Calculations with PBE+D3 in GPAW 26.7.0, made for one candidate at a time, are used to identify which of 9 crystals that contain nitrogen has a mean nearest-neighbour distance of 1.893 Å, within 0.020 Å.

The table below gives the mean atomic mass of each candidate, which is available in advance.

| candidate | structure | mean atomic mass (u) |
|---|---|---|
| AlBPN | R3m | 21 |
| AlN | wurtzite | 20 |
| InN | wurtzite | 64 |
| ZnGeN2 | R3m | 42 |
| BN | zinc blende | 12 |
| CdSiN2 | R3m | 42 |
| GaN | wurtzite | 42 |
| AlIn3N4 | P-43m | 53 |
| BN | wurtzite | 12 |

Guided by earlier results for crystals that contain nitrogen, in which a higher mean atomic mass mostly came with a larger mean nearest-neighbour distance, the search picks its candidates accordingly.

For the first candidate, InN, the mean nearest-neighbour distance comes out as 2.168 Å.

Because the last result is too high, ZnGeN2 is chosen next for its lower mean atomic mass, 42 u. It yields 1.890 Å.

Since its value falls within the tolerance, this crystal is the one sought.